Question: at which biaxial strain in the (001) plane does the band gap of Sr2ZnS3 (Pnma) reach 2.43 eV, within 0.01 eV? Calculations with AM05 in SIESTA 5.4.2 are used to answer it. The crystal structures had been relaxed with PBE before these calculations. Runs are available only at -2.4, -1.2, 0, +1.2 and +2.4 %.

The first run, at -1.2 %, gives 2.45 eV.

Too high. With only one point the direction is unclear, so 0 % was tried next, giving 2.43 eV. Since this is within tolerance, the search ends after two runs.